We look for the strain along [1-100] under uniaxial stress that brings the Fermi velocity of TaSe2 (R-3m) to 4.765 ×10⁵ m/s within 0.010 ×10⁵ m/s, using rev-vdW-DF2 in VASP 6.6.1. Only 0, +0.8, +1.6 and +2.4 % are available as settings for the runs.

A first run at 0 % returns 5.019 ×10⁵ m/s. We start at the end of the available settings, and the value comes out too high. The remaining settings all lie on one side, so we take +0.8 % next and find 4.924 ×10⁵ m/s. The last two runs, joined by a straight line, reach the target near +2.14 %. The run at +2.4 %, the nearest setting, returns 4.763 ×10⁵ m/s. We accept this result, since it falls within the tolerance around the target 4.765 ×10⁵ m/s. The search ends after three runs.